# On the share of Sn replaced by Si needed for a given mean nearest-neighbour distance in ZnSnP2 (I-42d)

Which share of Sn replaced by Si gives ZnSnP2 (I-42d) a mean nearest-neighbour distance of 2.3602 Å, within 0.0070 Å, is determined here by calculations with HSE06 in VASP 6.6.1. Runs could be performed at 0, 25, 50, 75 and 100 % and at no other settings.

To begin with, a run at 0 % gives 2.4271 Å.

With the first run placed at the extreme end of the range and its result too high, the search could only move in one direction. 25 % was therefore tried next, giving 2.3642 Å.

The result falls within the tolerance, which concluded the search.